# Tuning AuSn (NiAs type) to a wanted density of states near the Fermi level by varying the share of Sn replaced by Ti

We want the share of Sn replaced by Ti at which AuSn (NiAs type) has a density of states near the Fermi level of 0.38 states/eV per atom, give or take 0.01 states/eV per atom. The runs below use r2SCAN in VASP. Only the following settings are available for the runs: 0, 6.25, 12.5 and 25 %.

The first run, at 12.5 %, gives 0.49 states/eV per atom.

Too high, but a single run doesn't show the trend. A second run at 0 % gives 0.33 states/eV per atom.

A linear estimate from the last two runs says about 3.9 %. So the next run is at 6.25 %, the nearest available, giving 0.38 states/eV per atom.

That meets the target within the tolerance, and the search ends here.